Calculations with Tersoff in LAMMPS 22 Jul 2025 are used to find the share of Si replaced by Ge at which Si (diamond) has a lattice parameter a of 5.60 Å, to within 0.01 Å. At settings other than 0, 12.5, 50 and 75 %, no runs could be done.

At 0 %, the first calculation gives 5.43 Å.
With the first run at the limit of the range and its value too low, only the settings on the far side were left to try. 12.5 % came next and gave 5.46 Å.
From a straight line through the last two runs, the target should be reached near 71 %. The run at 75 %, the nearest available setting, gives 5.60 Å.
This meets the target within the tolerance, which ended the search.

All of these runs are collected in the following table in the order they were carried out.

\begin{tabular}{lr}
\hline
share replaced (\%) & a (Å) \\
\hline
0 & 5.43 \\
12.5 & 5.46 \\
75 & 5.60 \\
\hline
\end{tabular}